Problem: at which biaxial strain in the (001) plane does the strain normal to the plane of Li3AgH8N4 (I-4) reach -1.8 %, within 0.2 %? Calculations with MACE-MPA-0+D3(BJ) in MACE 0.3.16 answer this. Runs can be carried out at -3, -1.5, +1.5 and +3 % and at no other setting.

First run: -3 %, result 1.9 %. The current result is too high. It is known that a crystal that is stretched in a plane usually gets thinner across it. The search therefore moves to -1.5 %, which yields 1.0 %. A line through the last two points meets the target at about +3.2 %. The run at +3 %, the nearest setting, yields -1.9 %. The result lies within the tolerance, and the search stops here, after three runs.